**LuNi2B2C (I4/mmm): adjusting biaxial strain in the (110) plane to reach a set density**

We looked for the biaxial strain in the (110) plane at which LuNi2B2C (I4/mmm) has a density of 8.59 g/cm³, to within 0.01 g/cm³, using r2SCAN in VASP. Only the settings -1, -0.5, 0, +0.5 and +1 % were available for the runs.

At -0.5 %, the first calculation gave 8.71 g/cm³. Because stretching a crystal usually lowers its density and the last result was too high, the next setting followed directly: +0.5 %. Its run gave 8.59 g/cm³. This was within the tolerance, so the search ended after two runs.